This record follows a search for the biaxial strain in its plane that brings the mean nearest-neighbour distance of SiSnSe3S (single layer) to 2.4909 Å, within 0.0020 Å. All runs used MACE-MPA-0 in MACE. Calculations are available only at the following settings: -1.2, 0, +1.2 and +2.4 %.

Starting at 0 %, we obtain 2.4775 Å.
We know that stretching a crystal usually moves its atoms apart. With the value too low, the next run uses +2.4 % and gives 2.5036 Å.
A linear estimate from the last two runs puts the target near +1.2 %. We use the closest available setting, +1.2 %, and get 2.4907 Å.
This meets the target within the tolerance. In total the search took three runs.

Here are all the runs from this section, in the order they were made.

| strain (%) | mean nearest-neighbour distance (Å) |
|---|---|
| 0 | 2.4775 |
| 2.4 | 2.5036 |
| 1.2 | 2.4907 |